Here is how I found the share of In replaced by Ga at which InAs (zinc blende) has a band gap of 0.22 eV, to within 0.03 eV. All runs were done with r2SCAN in VASP. I should add that the structures used here had already been relaxed with PBEsol. Bear in mind that the calculations can be set up at 25, 50, 75 and 100 % and at no other settings.

To begin with I tried 75 %, which gave 0.58 eV.

It was too high, and without a second point I had no idea which way to go, so I ran 25 % as well, giving 0.24 eV.

Since this lies within the tolerance, the search was complete after two runs.